Which share of Se replaced by Te gives InAgSe2 (R-3m) the density of states near the Fermi level I want

The question here is which share of Se replaced by Te gives InAgSe2 (R-3m) a density of states near the Fermi level of 0.240 states/eV per atom, within 0.007 states/eV per atom. I calculated it with HSE06 in VASP. Structure relaxation was done earlier with PBEsol, and I kept those structures here. I have 16.7, 50, 83.3 and 100 % to choose from when setting up runs, and nothing in between.

First run: 100 %, result 0.376 states/eV per atom. The next run uses 50 % and gives 0.271 states/eV per atom. I chose it because the first run, made at the extreme setting, gave a result that was too high, so only settings on one side were left. Right direction, not far enough yet. Next is 16.7 %, giving 0.239 states/eV per atom. This lies within the tolerance, which ends the search after three runs. For exactly 0.240 states/eV per atom, interpolation between the runs gives about 17.7 %.